# Search over pressure for a chosen lattice parameter c of NaH2ClO (Cmcm)

This entry records a search over pressure for NaH2ClO (Cmcm). The target is a lattice parameter c of 8.1489 Å, within 0.0100 Å, and each run is a PBEsol calculation in VASP 6.6.1. The available runs cover 0, 1.5, 3 and 4.5 GPa and nothing in between.

I start at 0 GPa and get 8.2672 Å.

At this point the value was too high, and it is known that pressure usually shortens the lattice parameters. Following that, I tried 3 GPa, which gave 8.0673 Å.

The linear estimate from the last two points is 1.8 GPa. I take 1.5 GPa as the nearest available setting. It gives 8.1545 Å.

This lies close enough to the target of 8.1489 Å, and I stopped after three runs.